The task is to find the biaxial strain in the (0001) plane at which the density of TaCo3CuW (R3m) reaches 13.13 g/cm³, within 0.01 g/cm³. PBE calculations in SIESTA 5.4.2 provide the answer. The setup permits calculations at -0.5, 0, +0.5 and +1 % and at no other settings.

At 0 %, the first run yields 13.30 g/cm³.
The current result is too high, and stretching a crystal usually lowers its density. The search therefore tries +0.5 % next and obtains 13.22 g/cm³.
The linear estimate from the last two runs puts the target near +1.06 %. We run the closest setting, +1 %, and get 13.13 g/cm³.
That result meets the tolerance, and the search ends after three runs.

The runs described above appear below in chronological order.

```
strain (%),density (g/cm³)
0,13.30
0.5,13.22
1,13.13
```